In this part we want to find which of 12 films that contain germanium has an ionisation energy of 4.800 eV, within 0.100 eV. The ionisation energy is calculated for one candidate at a time with r2SCAN in VASP 6.6.1. Before these calculations, the crystal structures had been relaxed with PBEsol.

For each candidate, the band gap is known from previous calculations:

| candidate | crystal structure | film | band gap (eV) |
|---|---|---|---|
| Al2SiGeO7(010) | Cm | 7.8 Å | 3.568 |
| Si4GeC(11-20) | P3m1 | 3.6 Å | 0.655 |
| GeSnTe2(010) | Cm | 4.3 Å | 0.633 |
| CdGeAs2(110) | I-42d | 8.4 Å | 0.732 |
| GeSn(0001) | R-3m | 7.1 Å, H-capped | 0.386 |
| GeSnO4(010) | P2_1/c | 9.8 Å | 1.714 |
| SiGeSn2(11-20) | R3m | 4.2 Å, H-capped | 1.973 |
| Ge2Sn(11-20) | P-3m1 | 6.3 Å, H-capped | 1.316 |
| ZrGeO4(001) | – | 10 Å, O at the surface | 4.491 |
| SiGe7(001) | C2/m | 8.0 Å, H-capped | 1.427 |
| GeSe2(110) | I-42d | 8.2 Å | 1.748 |
| Ge15P2N18(0001) | – | 8 Å, P at the surface | 1.330 |

Earlier results for films that contain germanium show that those with a larger band gap mostly have a higher ionisation energy. We used this to guide which candidate to try. The first candidate is Al2SiGeO7(010), and its ionisation energy comes out as 7.763 eV. Since this is too high, the next candidate should have a smaller band gap. We chose CdGeAs2(110) (0.732 eV) and got 5.175 eV. This is higher than we want, so we went to GeSn(0001), whose band gap of 0.386 eV is smaller. We get 4.728 eV. So this is the crystal we were looking for.